I need the biaxial strain in the (111) plane at which MgO (rock salt) has a birefringence of 0.005, with a tolerance of 0.001. To find it I ran PBE calculations in VASP at several settings. Only the following settings can be run: -1.6, -0.8, 0, +0.8 and +1.6 %.

At 0 % the result is 0.000.

Too low. A single run gives no direction, so I added a run at −0.8 % and got 0.005. This value is acceptable, and I stopped the search.